The goal is a volume per atom of 22.97 Å³ for NiICl (R3m), give or take 0.10 Å³. The question is what pressure gets there. We use PBE+D3(BJ) calculations in VASP to find out. Runs were possible at a fixed set of settings only. These were 0, 1, 2 and 4 GPa.

A first calculation at 0 GPa gives 23.82 Å³.
The search tries 2 GPa next and gets 22.30 Å³. The reason for this choice is simple. The value was too high, and pressure lowers the volume per atom.
A linear estimate from the last two results points to about 1.1 GPa. We run the closest setting, 1 GPa, and get 22.97 Å³.
That is within the tolerance, and the search ends.